The pressure at which NaLiTa2S6 (R32) reaches a given mean nearest-neighbour distance

For NaLiTa2S6 (R32), the mean nearest-neighbour distance should be 2.293 Å, within 0.008 Å. Which pressure gives this? PET-OMAD-S+D3(BJ) calculations in UPET are used to find out. The choice of setting is limited to 0, 5, 10, 15 and 20 GPa.

At 0 GPa, the first run gives 2.414 Å. So far the value is too high. Since pressure usually brings the atoms closer together, we move to 5 GPa. The result is 2.361 Å.

Draw a straight line through the last two results. It meets the target near 11.4 GPa. So the next run is at 10 GPa, which gives 2.322 Å. A straight line through the last two runs reaches the target at about 13.7 GPa. The nearest available setting is 15 GPa. It gives 2.289 Å. This is within the tolerance. The search ends.